Using r2SCAN+rVV10 in the unnamed plane-wave code, candidates from 8 sheets that contain selenium are calculated one after another to find an ionisation energy of 5.881 eV, within 0.050 eV. All calculations start from structures previously relaxed with PBE+D3(BJ). For each candidate, the band gap is already known from earlier calculations:

| candidate | form | band gap (eV) |
|---|---|---|
| InSe | single layer | 2.04 |
| BiSbTe2Se | 3 layers | 0.57 |
| Ga3Te2Se | 2 layers | 1.61 |
| Ga3SeS2 | 3 layers | 1.97 |
| Re3Se4Cl | single layer | 1.32 |
| Zr3HfSe8 | single layer | 0.68 |
| Hf4Se3S5 | 3 layers | 1.02 |
| Sb2Se3 | 2 layers | 0.94 |

Earlier results for sheets that contain selenium show that those with a larger band gap mostly have a higher ionisation energy, and this guides the choice. The search opens with BiSbTe2Se, which gives 5.050 eV. The value lies below the target, so the search turns to a larger band gap and takes Ga3Te2Se, at 1.61 eV. This gives 5.275 eV. This is too low, so a crystal with a larger band gap is next: InSe, with 2.04 eV. It gives 6.313 eV. Drawing a straight line through the two latest results gives a band gap of about 1.86 eV. Among the remaining crystals, Ga3SeS2 (1.97 eV) is nearest, with a result of 5.848 eV. With this result, the crystal sought has been found.